**Searching crystals of space group P4/mmm for a target density**

Which of 12 crystals of space group P4/mmm has a density of 6.6 g/cm³, within 0.4 g/cm³? We answer this one candidate at a time. Each calculation uses r2SCAN-L in VASP 6.6.1. The mean atomic mass is known for all candidates. The table gives it.

```
candidate  mean atomic mass (u)
HfVCo2                     86.8
SrCuO2                     45.8
FeNiPt2                   126.2
SrLiO2                     31.6
Pt4SiGe                   146.8
In2Au                     142.2
MgCuO2                     30.0
In2Ir                     140.6
Ti2InW                     98.6
CaCuO2                     33.9
PtRu                      148.1
Al3Cu2Rh                   51.8
```

We limit the rule to crystals of space group P4/mmm. For these, earlier results show that a higher mean atomic mass mostly means a higher density. The next candidate is chosen accordingly.

First candidate: FeNiPt2, with a density of 15.3 g/cm³. The result lies above the target. So we move to a lower mean atomic mass. MgCuO2, with 30.0 u, gives 5.4 g/cm³. A linear estimate asks for a mean atomic mass of about 41.7 u. Of the remaining crystals, SrCuO2 is nearest, with 45.8 u. This gives 5.7 g/cm³. The linear estimate from the last two results is a mean atomic mass of about 93.2 u. The closest remaining candidate is Ti2InW, with 98.6 u. Its result is 9.3 g/cm³. Draw a straight line through the last two points. It meets the target near a mean atomic mass of 59.0 u. Al3Cu2Rh is closest, at 51.8 u, and yields 6.5 g/cm³. That is the crystal we wanted. The search took five runs.